Search across crystals of space group Imm2 for a given bulk modulus

Which of the 10 crystals of space group Imm2 has a bulk modulus of 135 GPa, to within 8 GPa? The bulk modulus is calculated for one candidate at a time with PET-OMat-S in UPET 0.3.1. Earlier calculations give the following values of formation energy for the candidates.

```json
[
  {"candidate": "In2BSb3", "formation energy (eV/atom)": 0.1840},
  {"candidate": "TiNb3N2", "formation energy (eV/atom)": -0.9367},
  {"candidate": "Zr3HfTiN5", "formation energy (eV/atom)": -1.7863},
  {"candidate": "Zn3SeS2", "formation energy (eV/atom)": -0.7779},
  {"candidate": "In7As2P3N2", "formation energy (eV/atom)": -0.0403},
  {"candidate": "Al3GaSbAs3", "formation energy (eV/atom)": -0.3420},
  {"candidate": "Hf2TiNb2C2N3", "formation energy (eV/atom)": -1.2053},
  {"candidate": "VNiPd", "formation energy (eV/atom)": -0.2219},
  {"candidate": "Au2GeTe3", "formation energy (eV/atom)": -0.0673},
  {"candidate": "SiGe4Sn", "formation energy (eV/atom)": 0.0578}
]
```

The search draws on a trend seen in earlier results for crystals of space group Imm2, where a higher formation energy mostly comes with a lower bulk modulus.

The first candidate is Zn3SeS2, with a calculated bulk modulus of 64 GPa.

Since the value is too low, Hf2TiNb2C2N3 is tried next because of its lower formation energy of -1.2053 eV/atom. Its result is 256 GPa.

A linear estimate from the last two results suggests a formation energy of roughly -0.9359 eV/atom. The nearest remaining candidate is TiNb3N2, at -0.9367 eV/atom, which yields 190 GPa.

The search ends here without a match. On the basis of the results so far and the rule guiding the search, the wanted crystal should have a formation energy between -0.9367 eV/atom and -0.7779 eV/atom, but none of the candidates not yet calculated falls in that range. The closest result was that of TiNb3N2, at 190 GPa.